# Finding a wanted change in volume per atom among germanium-doped crystals that contain silicon

Among 13 germanium-doped crystals that contain silicon, we look for a change in volume per atom of 0.513 %, give or take 0.040 %. The candidates are calculated one after another using PET-OMat-S in UPET.

The table below lists the distance to the site's neighbours for every candidate, taken from earlier calculations.

| candidate | crystal structure | defect | mean distance to neighbours (Å) |
|---|---|---|---|
| Y2Si2O7 | C2/m | Ge-doped, cell of 33 atoms | 1.758 |
| Mg2Pd3Si | R-3m | Ge-doped, cell of 24 atoms | 2.520 |
| Ta6Ni16Si7 | Fm-3m | Ge-doped, cell of 29 atoms | 2.315 |
| NiSi | Pmmn | Ge-doped, cell of 32 atoms | 2.427 |
| ZrTi3Si8 | Amm2 | Ge-doped, cell of 36 atoms | 2.651 |
| FeCo2Si | Heusler | Ge-doped, cell of 32 atoms | 2.476 |
| Pt2MoSi3 | Pmc2_1 | Ge-doped, cell of 24 atoms | 2.648 |
| CaSi2 | R-3m | Ge-doped, −1.2% biaxial strain in the (0001) plane, cell of 48 atoms | 2.441 |
| Mg2SiSnN4 | I-4 | Ge-doped, cell of 32 atoms | 1.885 |
| TaMnSi | P-62m | Ge-doped, cell of 27 atoms | 2.494 |
| Li2SiO3 | Cmc2_1 | Ge-doped, cell of 36 atoms | 1.780 |
| MnCo2Si | Heusler | Ge-doped, cell of 32 atoms | 2.474 |
| NaAlSi | P4/nmm | Ge-doped, cell of 24 atoms | 2.626 |

We let earlier results for germanium-doped crystals that contain silicon guide the choice. In those, the ones with a larger distance to the site's neighbours mostly have a smaller change in volume per atom.

The search begins with Ge-doped Pt2MoSi3, which gives 0.695 %. That is too high, so the next candidate should have a larger distance to the site's neighbours: Ge-doped ZrTi3Si8, with 2.651 Å. It gives 0.492 %. That lies close enough to 0.513 %, so this is the crystal the search was meant to find.